## Which thickness of a film with (10-10) faces brings the surface energy of NiCu (R-3m) to a set value

At which thickness of a film with (10-10) faces does NiCu (R-3m) have a surface energy of 1.731 J/m², within 0.009 J/m²? To find out, we run SevenNet-0 calculations in SevenNet at several settings. Calculations are available only at 3.6, 4.4, 5.1 and 5.8 Å, so the answer has to be chosen from among these settings.

The search opens with a run at 5.8 Å, which gives 1.642 J/m². We started at one end of the available settings, and the value there is too low. Only the settings on the opposite side can help, so the next run uses 5.1 Å and yields 1.694 J/m². The value moved the right way but not far enough. A run further on, at 3.6 Å, gives 1.821 J/m². Because the target is enclosed by the runs at 3.6 Å and 5.1 Å, we try 4.4 Å between them and find 1.730 J/m². This meets the target of 1.731 J/m² within the tolerance, which ends the search.

The table below lists every run described above, in the order in which it was carried out.

| thickness (Å) | surface energy (J/m²) |
|---|---|
| 5.8 | 1.642 |
| 5.1 | 1.694 |
| 3.6 | 1.821 |
| 4.4 | 1.730 |